# Finding the biaxial strain in the (100) plane that gives MgZnHg3Te5 (Imm2) a chosen strain normal to the plane

The biaxial strain in the (100) plane is varied for MgZnHg3Te5 (Imm2). The aim is a strain normal to the plane of 0.7 %, with a tolerance of 0.1 %. VASP computes each run with PBEsol. Only the following settings can be computed: -1.5, -0.75, +0.75 and +1.5 %.

The search begins at +0.75 %. This gives -0.7 %. The value so far is too low. We know that a crystal that is stretched in a plane usually gets thinner across it. The next setting is therefore -0.75 %. It gives 0.7 %. This is close enough. The search is complete after two runs.